Target: density of 6.823 g/cm³, tolerance 0.300 g/cm³, among 11 crystals of space group Fm-3m. Density is computed per candidate, using PBE in the unnamed code. Mean atomic mass is already known for all candidates:

<table>
<tr><th>candidate</th><th>mean atomic mass (u)</th></tr>
<tr><td>KCa2OsO6</td><td>40.55</td></tr>
<tr><td>KZr2BiO6</td><td>52.65</td></tr>
<tr><td>Rb2MoCl6</td><td>53.29</td></tr>
<tr><td>CaLaAl2O6</td><td>32.89</td></tr>
<tr><td>Fe3Pb</td><td>93.68</td></tr>
<tr><td>Ca2LiOsO6</td><td>37.33</td></tr>
<tr><td>KHf2BiO6</td><td>70.11</td></tr>
<tr><td>Au7Pd</td><td>185.65</td></tr>
<tr><td>KTi2BiO6</td><td>43.98</td></tr>
<tr><td>ZrHfCd2O6</td><td>59.05</td></tr>
<tr><td>Na6MnCl8</td><td>31.77</td></tr>
</table>

The choice follows a trend seen before in crystals of space group Fm-3m. A higher mean atomic mass there mostly means a higher density.

The first crystal calculated is CaLaAl2O6, with a density of 5.037 g/cm³. Result too low. Next candidate KZr2BiO6, mean atomic mass 52.65 u, higher than before. Result 6.057 g/cm³. Straight-line estimate for mean atomic mass: 67.49 u. Of the remaining crystals, KHf2BiO6 (70.11 u) comes closest. Result 8.191 g/cm³. The last two points, joined by a straight line, reach the target at mean atomic mass ≈ 58.92 u. Next ZrHfCd2O6 (59.05 u): 7.001 g/cm³. The result is close enough to 6.823 g/cm³, so this crystal is the one. Search finished.